**Adjustment of biaxial strain in the (001) plane toward a set strain normal to the plane for LaTiO3 (Pnma)**

The strain normal to the plane of LaTiO3 (Pnma) was to be brought to 0.6 %, within 0.2 %, by choosing the biaxial strain in the (001) plane. Each run used PET-OMat-S in UPET 0.3.1. Runs were possible only at -1.5, -0.75, +0.75 and +1.5 %.

The first run, at +1.5 %, gave -1.5 %.

The last value came out too low. As a crystal that is stretched in a plane usually gets thinner across it, the appropriate side was clear, and -0.75 % produced 0.7 %. The tolerance was met at this point, and the search for 0.6 % was complete.